Using r2SCAN in GPAW 26.7.0, we calculate the net spin moment per atom of 14 crystals of space group P4/mmm one by one until a value of 0.841 μB, within 0.040 μB, is found. The density of states near the Fermi level of each candidate is known from earlier calculations and is listed below.

```
candidate,DOS within 0.2 eV of the Fermi level (states/eV per atom)
Sr2FeBiO6,0.10
CoNi6Pd,1.01
HfVO4,0.13
La2AlRuO6,0.18
CaCrO2,0.41
TiVPb2O6,0.19
SrTiRu2O6,0.51
Mn2CoNi,0.54
ZrRuPb2O6,0.23
NbCo2Ni,0.31
MnGa2,0.38
CaNiO2,0.47
MnIn2,0.50
MnAl2,0.42
```

Earlier results for crystals of space group P4/mmm show that those with a higher density of states near the Fermi level mostly have a larger net spin moment per atom. This guides the choice of candidates.

For HfVO4, the first candidate, the net spin moment per atom comes out as 0.167 μB. The value is too low. We therefore turn to CaCrO2, whose density of states near the Fermi level is higher at 0.41 states/eV per atom, and obtain 0.804 μB. With a result matching 0.841 μB, this crystal is the one sought, identified after two runs.